Question: which of 8 crystals that contain germanium reaches a band gap of 1.6 eV, to within 0.1 eV? Candidates are run one after another with HSE06 in VASP. The structures used here come from an earlier relaxation with PBEsol. The mean atomic mass is already known for every candidate and is listed below.

```
candidate      structure  mean atomic mass (u)
Na3LiGe4            Pnma                 45.80
Cs2GeSnBrCl5        Pmmm                 71.43
SiGeO4             I-4m2                 27.45
Zn3Si2GeC3S3        P31m                 38.10
Si10GeSn              Cm                 39.35
Zr2HfGeS8           Pmm2                 57.50
SiGe5N8             R-3m                 35.95
BeGeAsP       I2_12_12_1                 46.88
```

Earlier results for crystals that contain germanium show that those with a higher mean atomic mass mostly have a smaller band gap. This helps decide which candidate to try next.

Starting with SiGe5N8, we get 3.5 eV.

Since that is too high, we pick BeGeAsP, whose mean atomic mass is higher at 46.88 u. Its result is 1.4 eV.

Going by a linear estimate through the last two results, the target needs a mean atomic mass of about 45.84 u. Next is Na3LiGe4, closest at 45.80 u, which gives 1.5 eV.

The search ends with Na3LiGe4, at 1.5 eV, which meets the target of 1.6 eV.